The task is to pick out, from 14 films with (10-10) faces, a crystal whose maximum atomic spin moment is 3.541 μB within 0.100 μB. Each candidate is calculated in turn with PBEsol, using GPAW. From earlier calculations, the density of states near the Fermi level of each candidate is already known. Here they are:

```
candidate	crystal structure	film	DOS within 0.2 eV of the Fermi level (states/eV per atom)
FeSe(10-10)	–	10 Å, Se at the surface	1.1
CrPtTe4(10-10)	P-3m1	6.9 Å	0.5
CoPd(10-10)	–	9 Å, Co at the surface	1.6
CoSn(10-10)	P6/mmm	10.5 Å	0.9
MnCrTe2(10-10)	P-3m1	7.1 Å	0.6
K2RhF6(10-10)	P-3m1	9.9 Å	0.8
FeNi(10-10)	R-3m	3.6 Å	1.2
Cr3NiSb4(10-10)	P-3m1	10.3 Å	0.6
Zr3Ti(10-10)	–	11 Å, Ti at the surface	1.6
MnPdGe(10-10)	P-62m	4.1 Å	0.6
CoAg(10-10)	R-3m	3.9 Å	1.6
Cr3Te2S(10-10)	–	10 Å, S at the surface	0.7
HfMnGe(10-10)	P-62m	17.0 Å	0.9
V3P2Se(10-10)	–	8 Å, Se at the surface	1.0
```

The choice was guided by earlier results for films with (10-10) faces, where those with a higher density of states near the Fermi level mostly had a smaller maximum atomic spin moment.

1. The first calculation, for HfMnGe(10-10), gave 2.760 μB.
2. Since the result is below the target, I moved to a lower density of states near the Fermi level and took MnCrTe2(10-10) (0.6 states/eV per atom), which gave 3.559 μB.

Since that is close enough to 3.541 μB, this crystal is the one the search was meant to find, and the search ends after two runs.